**Tuning the density of K2TeBrF6 (Fm-3m) through the pressure**

The aim is to find the pressure at which the density of K2TeBrF6 (Fm-3m) reaches 3.248 g/cm³ within 0.020 g/cm³. Each run uses PBEsol in SIESTA. Only the settings 0, 1, 2, 3 and 4 GPa are available for calculation.

The search starts at 0 GPa, which gives 2.910 g/cm³. The last result was too low. The relevant physical fact is that pressure raises the density. Accordingly, 2 GPa was chosen next. This run gave 3.147 g/cm³. A linear estimate gives about 2.9 GPa. The nearest setting that can be used is 3 GPa. It gives 3.241 g/cm³. The target is met within the tolerance. The search ends with this run.